I want the thickness of a hydrogen-capped film with (110) faces at which SiGe (zinc blende) has an electron affinity of 3.22 eV, to within 0.03 eV. The runs are r2SCAN calculations in GPAW. I did not relax the structures with the method used for these numbers. They were relaxed with PBE first. I can only run the calculations at 4, 6, 7.9 and 9.9 Å.

Run 1, at 9.9 Å, gives 3.33 eV. Result of the first run too high, and that run used the extreme setting at its end of the range. So I can only move one way. 7.9 Å gives 3.24 eV. That is within the tolerance, so I stop here after two runs.